Adjusting biaxial strain in the (001) plane to reach a set volume per atom for Ti3CoPd2Ge3 (Amm2)

Objective: a volume per atom of 15.248 Å³ ± 0.010 Å³ for Ti3CoPd2Ge3 (Amm2), reached by adjusting the biaxial strain in the (001) plane. Method: PET-OMat-S, run in UPET 0.3.1. The search is confined to -0.5, 0, +0.5 and +1 %, since runs are possible at these settings only.

Run 1 at 0 %: 15.172 Å³. The result so far is too low, and stretching a crystal usually gives it more volume. On that basis the search continues with +0.5 %, which returns 15.251 Å³. This meets the target: at +0.5 % the value is 15.251 Å³, after two runs. Interpolation gives approximately +0.481 % for an exact value of 15.248 Å³.